# Adjusting the biaxial strain in the (0001) plane until Al3Ga2As2P3 (R3m) has the required minimum direct gap

Which biaxial strain in the (0001) plane puts the minimum direct gap of Al3Ga2As2P3 (R3m) at 1.181 eV, within 0.010 eV? Calculations with PBEsol+D3 in SIESTA settle it. Geometries come from an earlier relaxation with PBE. Runs are only available at -1.5, -0.75, 0, +0.75 and +1.5 %.

At 0 % the result is 1.263 eV. That is too high, and one run doesn't tell which way to go, so I tried +0.75 %: 1.184 eV. That meets the target of 1.181 eV within the tolerance, so no further runs are needed.